**Screening of films that contain strontium for a given surface energy**

Which of 10 films that contain strontium reaches a surface energy of 0.46 J/m², within 0.01 J/m²? We answer by computing candidates in turn with r2SCAN in VASP. Previous calculations provide the mean nearest-neighbour distance for all candidates. The table below collects them.

| candidate | crystal structure | film | mean nearest-neighbour distance (Å) |
|---|---|---|---|
| Sr3P4(010) | Fdd2 | 8.6 Å | 2.5800 |
| SrHfB2C2(11-20) | P-3m1 | 8.9 Å | 1.9765 |
| SrS(001) | rock salt | 17.9 Å | 3.0008 |
| SrPd2BiP(110) | I4mm | 6.6 Å | 2.5763 |
| SrCaN(110) | P2/m | 9.5 Å | 2.4123 |
| Sr2AlPd2(100) | Fdd2 | 5.1 Å | 2.7003 |
| SrCaTi2O6(100) | I-42m | 10.8 Å | 1.9845 |
| SrAl2GaAs(11-20) | P3m1 | 4.2 Å | 2.6224 |
| SrGe2(11-20) | CdI2 type | 4.1 Å | 2.7267 |
| SrCd(110) | CsCl type | 11.2 Å | 3.3723 |

The choice of candidates follows a trend in earlier results for films that contain strontium. There, a larger mean nearest-neighbour distance mostly comes with a lower surface energy.

Our first candidate, SrCaN(110), yields 0.61 J/m². The value lies above the target, so we move to a larger mean nearest-neighbour distance. SrGe2(11-20) has 2.7267 Å and gives 0.67 J/m². SrGe2(11-20) does not follow the trend. Its result moves away from the target, so the mean nearest-neighbour distance is not the sole guide. The search goes on. Since the value is above the target, we try SrS(001), with a larger mean nearest-neighbour distance of 3.0008 Å. This gives 0.46 J/m². This lies within the tolerance, so this crystal is the one looked for.